Goal: a volume per atom of 22.12 Å³ (within 0.06 Å³) for Zr (hcp), to be reached by adjusting the pressure. All runs used EAM in LAMMPS 22 Jul 2025. We could run the calculations at 0, 2, 4 and 6 GPa, and at no other settings.

Run 1 was made at 0 GPa and gave 23.40 Å³. Since the value was too high and pressure lowers the volume per atom, the setting was moved to 4 GPa. That run gave 22.54 Å³. The last two results, joined by a straight line, put the target near 6.0 GPa. The next run was at 6 GPa, the closest available, and gave 22.16 Å³. This result was close enough to the target of 22.12 Å³, within the tolerance, and the search was finished.